Mg2ZnCdO4 (P4mm): finding the thickness of a film with (110) faces that gives the wanted ionisation energy

The question is at which thickness of a film with (110) faces the ionisation energy of Mg2ZnCdO4 (P4mm) reaches 4.73 eV, within 0.02 eV. I answered it with calculations using PBE in GPAW. Settings other than 4.4, 6.6, 8.9 and 11.1 Å could not be run, so only those values are covered.

I began at 6.6 Å and got 4.89 eV.

That is too high, and one run doesn't show which way to go, so the second run is at 11.1 Å. It gives 4.72 eV.

That is within tolerance of the target, so the search stops here.